Aim: find the biaxial strain in the (100) plane at which Zn2SeS (Cm) has an in-plane stress of −1.5 GPa, within 0.2 GPa. The runs use Stillinger-Weber in LAMMPS 22 Jul 2025. We can run at -1, -0.5, +0.5 and +1 % and at no other settings.

A first calculation at −0.5 % comes out at −0.8 GPa. −1 % was chosen next because more stretching needs more tensile stress and the last value was too high. It comes out at −1.6 GPa. Inside the tolerance, so no further runs are needed. Two runs in all. For the record, interpolation gives about −0.938 % as the setting for exactly −1.5 GPa.